The target was a mean nearest-neighbour distance of 1.9243 Å for HfTiV2O8 (P2), within 0.0010 Å, reached by varying the biaxial strain in the (001) plane. The calculations used PBE in VASP. Runs were possible only at -1.6, -0.8, 0, +0.8 and +1.6 %.

Run 1 was made at 0 % and gave 1.9326 Å.

The last value came out too high. As stretching a crystal usually moves its atoms apart, the appropriate side was clear, and -0.8 % produced 1.9243 Å.

As this lay within the tolerance, the search stopped here, having used two runs.